**Dependence of the lattice parameter a of Al2GaInN4 (P-6m2) on pressure**

The question was at which pressure the lattice parameter a of Al2GaInN4 (P-6m2) comes to 3.4260 Å, within 0.0020 Å. We answered it with PBE+D3(BJ)-ATM calculations in the unnamed plane-wave code. Calculations are available only at 0, 2, 4, 6 and 8 GPa.

The starting point was 4 GPa, which gave 3.4431 Å.

So far the result is too high. It is known that pressure usually shortens the lattice parameters. The search therefore moves to 6 GPa. There the value is 3.4344 Å.

A straight line through the last two runs reaches the target at about 7.9 GPa. The nearest available setting is 8 GPa, which gave 3.4259 Å.

This lies within the tolerance of the target value. No further runs are needed.